Finding the biaxial strain in the (0001) plane that gives MnSb (NiAs type) a target maximum atomic spin moment

The task is to find the biaxial strain in the (0001) plane that gives MnSb (NiAs type) a maximum atomic spin moment of 3.35 μB, to within 0.01 μB. The runs use PBE in SIESTA. Calculations are available only at the following settings: -2, -1, 0, +1 and +2 %.

We start at 0 % and obtain 3.45 μB.

This is too high, and one run does not show which way to go. A second run at -1 % gives 3.40 μB.

From the last two runs, a linear estimate gives about -2.0 %. The closest available setting, -2 %, yields 3.35 μB.

The result is close enough to the target of 3.35 μB, and the search stops here.